Adjusting the minimum direct gap of Li8HfO6 (R-3) by varying the strain along [0001] under uniaxial stress

Target: a minimum direct gap of 7.11 eV for Li8HfO6 (R-3), within 0.01 eV, reached by adjusting the strain along [0001] under uniaxial stress. Method: HSE06@PBE, in GPAW 26.7.0. The structures used here had been relaxed beforehand with a different method, PBE. Calculations are available only at the following settings: 0, +1, +2 and +3 %.

We begin at 0 %, which yields 7.20 eV.

The value obtained at the extreme setting used first is too high. This leaves only the settings on one side to be examined, beginning with +1 %, for which the calculation gives 7.16 eV.

A straight line through the last two runs reaches the target at about +2.2 %. The nearest available setting is +2 %, which gives 7.11 eV.

The result lies close enough to the target of 7.11 eV, and the search stops after three runs.